Tuning the density of LiInO (C2/m) through the pressure

We want to find the pressure at which the density of LiInO (C2/m) reaches 4.88 g/cm³, within 0.03 g/cm³. To answer this, we run PET-OMat-S calculations in UPET 0.3.1. Calculations can be run only at the settings 0, 2, 4 and 8 GPa.

The first run, at 8 GPa, gives 5.14 g/cm³. The result is too high. Physics helps with the next choice here: pressure raises the density. Following this, we move to 2 GPa, which gives 4.71 g/cm³.

By a linear estimate through the last two runs, the target lies near 4.4 GPa. The run at 4 GPa, the nearest available setting, gives 4.87 g/cm³. With this, the target of 4.88 g/cm³ is met within the tolerance, and we stop.